Screening point defects in crystals that contain cadmium for a given maximum gap near the Fermi level

Among 14 point defects in crystals that contain cadmium, which reaches a maximum gap near the Fermi level of 0.67 eV to within 0.08 eV? Calculations with VASP at the r2SCAN level, one crystal at a time, decide it.

The table lists the distance to the site's neighbours of each candidate, taken from earlier calculations.

```
candidate    crystal structure                      defect  mean distance to neighbours (Å)
Cd5Te4S                    R3m  Tl-doped, cell of 30 atoms                           2.9150
Cd3TeSeS                  P3m1  As-doped, cell of 36 atoms                           2.5888
Cd4Te2SeS                  R3m  Ag-doped, cell of 32 atoms                           2.6771
CdHgS2                     R3m  Zn-doped, cell of 28 atoms                           2.3538
MgCd3Se2S2                Cmm2  Cu-doped, cell of 32 atoms                           2.3694
CdGeO3                    R-3c  Sb-doped, cell of 40 atoms                           2.0051
MgZn2CdS4                 P3m1  Al-doped, cell of 32 atoms                           2.2824
Cd2HgTe3                    Pm  Zn-doped, cell of 24 atoms                           2.6875
MgCdC2O6                   R-3  Ga-doped, cell of 40 atoms                           1.9948
Cr2CdSe4                spinel  Fe-doped, cell of 28 atoms                           2.4721
Zn2Cd4Se3S3               P3m1   I-doped, cell of 36 atoms                           3.0160
Mg3CdO4                  P-4m2  Ga-doped, cell of 32 atoms                           1.8883
CdZnS2                    P3m1  Al-doped, cell of 36 atoms                           2.3127
Cd6SeS5                     Cm  Zn-doped, cell of 36 atoms                           2.4082
```

Following earlier results for point defects in crystals that contain cadmium, in which a larger distance to the site's neighbours mostly came with a smaller maximum gap near the Fermi level, the choice is made accordingly.

We start with Zn-doped Cd6SeS5, which gives 1.52 eV.

Since the value is too high, we pick Zn-doped Cd2HgTe3 with its larger distance to the site's neighbours (2.6875 Å) and obtain 0.50 eV.

A linear estimate from the last two results points to a distance to the site's neighbours near 2.6410 Å, so we take Ag-doped Cd4Te2SeS (2.6771 Å), the nearest remaining, and get 0.68 eV.

The result is within tolerance, so this is the crystal sought, and the search ends after three runs.